The task is to find the strain along [010] under uniaxial stress at which the Fermi velocity of Nb2VRe (P2/m) reaches 4.922 ×10⁵ m/s, within 0.010 ×10⁵ m/s. Calculations with rev-vdW-DF2 in VASP 6.6.1 answer this. The structures used here come from an earlier relaxation with PBEsol. Calculations are available only at -1, 0, +1 and +2 %.

The search starts at 0 %. The result is 5.139 ×10⁵ m/s. The result is too high. A single run cannot show the direction. The next run is at +2 %, and it gives 4.927 ×10⁵ m/s. This value is close enough to the target. The search is complete.